Which of 12 films with (001) faces has an electron affinity of 1.6 eV, within 0.1 eV? The electron affinity is calculated one candidate at a time with HSE06@PBE in GPAW 26.7.0. Structures were taken from an earlier relaxation with PBE.

Earlier calculations provide the band gap for all candidates. They are listed here.

```
candidate       crystal structure             film  band gap (eV)
MgF2(001)                  rutile            7.7 Å           8.09
TeO2(001)              P2_12_12_1           13.2 Å           4.23
HfO2(001)                  rutile            9.7 Å           5.50
CaZnF4(001)                I4_1/a           11.2 Å           7.30
Ge(001)                  P4_32_12  7.1 Å, H-capped           2.04
KF(001)                 rock salt           10.8 Å           7.10
ZrSO(001)                   P2_13            8.6 Å           3.25
PbCO3(001)                   Pnma           17.1 Å           4.96
HfSiO4(001)                I4_1/a           10.5 Å           6.55
BaAg2SnS4(001)               I222            4.2 Å           3.02
Na3AsS4(001)              P-42_1c           10.8 Å           2.92
Ba2HfO4(001)               I4/mmm            6.8 Å           3.89
```

Earlier data on films with (001) faces show a trend. A larger band gap mostly comes with a smaller electron affinity.

1. The search begins with CaZnF4(001). The calculated electron affinity is 3.0 eV.
2. Too high. Next is MgF2(001), whose band gap is larger at 8.09 eV. The result is 1.6 eV.

This crystal matches the target. No further candidates are needed.